For MnCoNi6 (P4/mmm), the strain along [001] under uniaxial stress is to be found at which the density equals 8.592 g/cm³ within 0.006 g/cm³. To this end, a series of calculations is performed in MACE 0.3.16 with MACE-MPA-0. Runs were possible at -2, -1, 0, +1 and +2 % only, and the discussion below is confined to these settings.

Beginning at +2 %, the first run returns 8.557 g/cm³.

At +1 %, the calculation gives 8.589 g/cm³. This setting was selected because the preceding value was too low and because stretching a crystal usually lowers its density. As this value is within the tolerance of the target, the search is concluded, having required two runs in total.